The aim is to find, among 16 crystals that contain germanium, one with a longitudinal speed of sound of 6.13 km/s within 0.10 km/s. Candidates are calculated one at a time with PBEsol in GPAW 26.7.0. The table below lists the mean nearest-neighbour distance for each candidate, taken from earlier calculations.

\begin{tabular}{lrr}
\hline
candidate & structure & mean nearest-neighbour distance (Å) \\
\hline
HfGe & rock salt & 2.6897 \\
Si4GeSn & I-4m2 & 2.4160 \\
Si7Ge & Amm2 & 2.3594 \\
Ru2SiGe & P2\_1 & 2.4157 \\
Ge3Pb & P-4m2 & 2.5572 \\
CsGeCl3 & cubic perovskite & 2.8141 \\
NbGe & rock salt & 2.5986 \\
GePbB2O6 & R-3 & 1.5502 \\
Mg4SiGe & P4/mmm & 2.7436 \\
NiGe2 & fluorite & 2.4543 \\
CsGeI2F & P4/mmm & 2.8350 \\
Ge2TeSe & Pm & 2.6845 \\
SiGe11 & Cm & 2.4424 \\
CoGe & P2\_13 & 2.3648 \\
CdGeN2 & I-42d & 1.9680 \\
GeS & rock salt & 2.6652 \\
\hline
\end{tabular}

Among crystals that contain germanium, a larger mean nearest-neighbour distance has in earlier results mostly gone with a lower longitudinal speed of sound. The search makes use of this.

For the first candidate, Ge3Pb, the longitudinal speed of sound is found to be 3.66 km/s.

The result falls short of the target, so the search turns to a smaller mean nearest-neighbour distance. With CdGeN2, whose mean nearest-neighbour distance is 1.9680 Å, the value is 6.16 km/s.

This lies within the tolerance of the target, and the crystal is the one looked for. The search ends after two runs.